To find the strain along [100] under uniaxial stress that brings the uniaxial stress of Ge3SnS4 (Pm) to -0.33 GPa (tolerance 0.03 GPa), we ran a series of PET-OMAD-S calculations in UPET. Only the settings -1, -0.5, +0.5 and +1 % are accessible in the present set of runs.

Our initial setting of -0.5 % gives -0.17 GPa.

At this stage the result was too high. It is known that more stretching needs more tensile stress, so -1 % was chosen next, giving -0.33 GPa.

This lies within the tolerance, and the search for -0.33 GPa ended after two runs.